Runs with spline MEAM in LAMMPS are to find the strain along [111] under uniaxial stress at which the volume per atom of Si (diamond) is 20.030 Å³, within 0.020 Å³. Settings other than -1.6, -0.8, 0, +0.8 and +1.6 % cannot be run.

The first setting, −0.8 %, gives 19.931 Å³. Value too low. Because stretching a crystal usually gives it more volume, the search moves to +0.8 %. Result: 20.103 Å³. A straight line through the last two runs reaches the target near +0.12 %. The nearest available setting is 0 %, which gives 20.018 Å³. This is within tolerance, and the search ends after three runs.

The runs are collected in the table below, earliest first.

| strain (%) | volume per atom (Å³) |
|---|---|
| −0.8 | 19.931 |
| 0.8 | 20.103 |
| 0 | 20.018 |